# Search over strain along [0001] under uniaxial stress for a set minimum direct gap in Al3AsP2 (P3m1)

At what strain along [0001] under uniaxial stress does the minimum direct gap of Al3AsP2 (P3m1) reach 1.821 eV, within 0.006 eV? Calculations with PBEsol in VASP answer this. Only -1, -0.5, 0, +0.5 and +1 % can be used as settings.

The first calculation is done at 0 %. It gives 1.767 eV. The value is below the target. A second run at +0.5 % is needed to find the direction. It gives 1.796 eV. The last two points, joined by a straight line, meet the target at about +0.93 %. The closest setting on offer is +1 %. There the value is 1.824 eV. The search ends here, after three runs. The result is within the tolerance.

The following table collects the runs discussed above, from first to last.

```
strain (%)  minimum direct gap (eV)
0                             1.767
0.5                           1.796
1                             1.824
```